The goal is a Fermi velocity of 4.86 ×10⁵ m/s for CdSnBiSb (R3m), with a tolerance of 0.02 ×10⁵ m/s, and the setting we vary is the biaxial strain in the (0001) plane. Each run is a PBEsol calculation in VASP. Runs exist for -0.75, 0, +0.75 and +1.5 %. Those are the only settings we can pick from.

At 0 %, the first calculation comes out at 5.01 ×10⁵ m/s. The result is too high. To find out which direction helps, we make a second run at -0.75 %, which comes out at 5.17 ×10⁵ m/s. A linear estimate from the last two points puts the target near +0.70 %. So we go to +0.75 %, the closest available setting, and get 4.86 ×10⁵ m/s. This result is within the tolerance, which ends the search.

To keep track, the table below lists every run so far in the order it was carried out.

| strain (%) | mean Fermi velocity (×10⁵ m/s) |
|---|---|
| 0 | 5.01 |
| -0.75 | 5.17 |
| 0.75 | 4.86 |